The share of Pb replaced by Cd at which PbSe (rock salt) attains a given Debye temperature

A search was made for the share of Pb replaced by Cd at which the Debye temperature of PbSe (rock salt) equals 205 K to within 2 K, using optB88-vdW as implemented in CP2K. Calculations are available only at 0, 25, 50, 75 and 100 %, so the search is confined to these settings.

The search begins at 75 %, where the value is 223 K. The result lies above the target. To find out which way to go, a further run at 100 % was performed, which gives 243 K. Drawing a straight line through the last two points suggests a setting of about 52 %. The calculation at 50 %, the nearest possible value, gives 205 K. That result falls within the tolerance, which brought the search to an end.